The question is at which biaxial strain in the (100) plane the volume per atom of CsPbBr2Cl (P4/mmm) reaches 39.61 Å³, within 0.10 Å³. I answer it with r2SCAN calculations in VASP. The set of settings I can compute is fixed to -1.6, -0.8, 0, +0.8 and +1.6 %, and no other setting can be checked.

The first run, at +1.6 %, gives 41.25 Å³.
So far the value is too high. It is known that stretching a crystal usually gives it more volume. I therefore choose +0.8 % as the next setting and obtain 40.69 Å³.
The linear estimate from the last two runs is about -0.74 %. The closest setting is -0.8 %. It gives 39.58 Å³.
That meets the target of 39.61 Å³ within the tolerance, and the search ends after three runs.